This section searches 13 crystals that contain manganese for one with a formation energy of -1.1659 eV/atom, within 0.0600 eV/atom, calculating one candidate at a time with PBE in GPAW.

Earlier calculations give the following values of volume per atom for the candidates.

```
candidate	structure	volume per atom (Å³)
TiVMn	Imma	13.772
MnCuAs	P4/nmm	14.533
MnZn3	Cu3Au type	13.825
La2MnFeO6	Fm-3m	11.864
MnCoCuPb	F-43m	15.094
NbMnB2	Amm2	10.035
MnPbO4	Cmmm	12.029
Ti3Mn	Cmmm	15.354
MnCo2RuPb2	P-3m1	15.937
MnPdGe	P-62m	15.019
Li2MnSn	Heusler	16.649
MnH4BrClO2	Cm	15.193
MnAu	CsCl type	16.463
```

Earlier results for crystals that contain manganese show that those with a larger volume per atom mostly also have a higher formation energy. This guides the choice of candidates.

A first calculation, for MnCo2RuPb2, yields a formation energy of 0.3736 eV/atom.

For MnPbO4, chosen for its smaller volume per atom of 12.029 Å³ after a result that was too high, the calculation gives -1.1349 eV/atom.

Since the result falls within the tolerance of the target, this crystal is the answer and the search ends.